For InAgPCl (P-6m2), we search for the pressure that brings the volume per atom to 23.59 Å³, within 0.10 Å³. Each run uses PBE in VASP 6.6.1. The available runs use 0, 2, 4 and 6 GPa, and nothing lies in between.

A first run at 0 GPa returns 26.43 Å³. So far the value is too high. We know that pressure lowers the volume per atom. This points to 4 GPa as the next setting, and it yields 24.32 Å³. A straight line through the last two runs reaches the target at about 5.4 GPa. The nearest available setting is 6 GPa, and it gives 23.57 Å³. The search ends here, since the result matches 23.59 Å³ within the tolerance.